We look for the pressure that gives Zr2Ti3N5 (C2/m) a volume per atom of 10.617 Å³, within 0.010 Å³, using MACE-MPA-0 calculations in MACE. Keep in mind that calculations are possible at 0, 1.5, 3 and 4.5 GPa only.

The first run, at 0 GPa, gives 10.746 Å³. So far the result is too high, and it is known that pressure lowers the volume per atom. The search therefore continues with 3 GPa and obtains 10.615 Å³. Since this is within the tolerance, no further runs are needed. In total the search took two runs.